Strain along [0001] under uniaxial stress required for a target band gap in Zn3AlInO6 (R3m)

For Zn3AlInO6 (R3m), the strain along [0001] under uniaxial stress that gives a band gap of 1.46 eV within 0.01 eV is determined with PBE, using SIESTA. Before these calculations, the structures were relaxed with PBEsol. Runs are restricted to -1, 0, +1 and +2 %.

The initial calculation is performed at -1 % and yields 1.60 eV. 0 % was chosen next and gave 1.56 eV. It was selected because the first run, made at an extreme setting, gave a value that was too high, which leaves only the settings on one side.

A straight-line estimate through the last two points gives about +2.5 %. The nearest available setting is +2 %, and it yields 1.46 eV. The tolerance is met, and the search is concluded after three runs.